Among 13 films that contain sulfur, one with an ionisation energy of 6.019 eV, within 0.050 eV, was sought by calculating candidates in sequence with GPAW and PBEsol.

I list below the band gap of the candidates, as known from earlier calculations.

```
candidate       crystal structure    film  band gap (eV)
Cd2SeS(110)                P4/mmm   5.5 Å          0.642
Ge5Te3S2(010)                  Cm   4.0 Å          1.346
Pb4Se3S(110)               P4/mmm   6.0 Å          1.196
AlTlSeS(11-20)                R3m   3.7 Å          1.707
InTlS2(11-20)                R-3m   3.8 Å          1.649
Zn3HgS4(010)                   Cm   9.6 Å          1.822
Zn2BeSeS2(010)               Imm2  22.2 Å          2.568
MgZn4S5(100)                  I-4  12.8 Å          1.632
CdS(11-20)               wurtzite   6.2 Å          2.011
Ga2GeS(110)                 I-42d   4.0 Å          1.426
Ge2TeS(11-20)                 R3m   4.0 Å          0.883
Zn2Cd3S5(010)                  Cm   7.9 Å          1.875
Li3PS4(100)                 I-42m  13.9 Å          2.088
```

The choice was guided by earlier results for films that contain sulfur, in which a larger band gap mostly came with a higher ionisation energy.

I began with InTlS2(11-20), which gave 5.827 eV. The value was too low. Zn3HgS4(010) has a larger band gap (1.822 eV) and gave 5.932 eV. From the last two results, a linear estimate pointed to a band gap of about 1.965 eV. Among the remaining candidates, CdS(11-20) was closest, with 2.011 eV, and its result was 6.089 eV. I estimated the required band gap at about 1.927 eV with a straight line through the last two points. Zn2Cd3S5(010), at 1.875 eV, was the closest match left and gave 6.011 eV. The calculation for Zn2Cd3S5(010) gave 6.011 eV, which meets the target of 6.019 eV.